The aim is to find the share of P replaced by As that brings the mean nearest-neighbour distance of B2PN (P3m1) to 1.712 Å with a tolerance of 0.002 Å. Calculations are carried out at the GFN1-xTB level in tblite 0.8.0. No settings other than 0, 33.3, 66.7 and 100 % were included in the calculations.

An initial run at 66.7 % yields 1.724 Å. This exceeds the target, and a single run does not indicate the direction of change, so a second run is performed at 33.3 %, giving 1.713 Å. This value meets the target within the tolerance, and no further calculations are required.